We want to find the pressure at which AuSbPBr (P3m1) has a density of 7.092 g/cm³, give or take 0.020 g/cm³. The runs use PBE+D3(BJ) in GPAW 26.7.0. You can choose from 0, 0.5, 1 and 2 GPa. Other settings cannot be run.

The first run, at 1 GPa, gives 7.176 g/cm³. Running 0.5 GPa next gives 7.096 g/cm³. This setting was chosen because the value was too high and pressure raises the density. This is within the tolerance of the target, so the search stops here.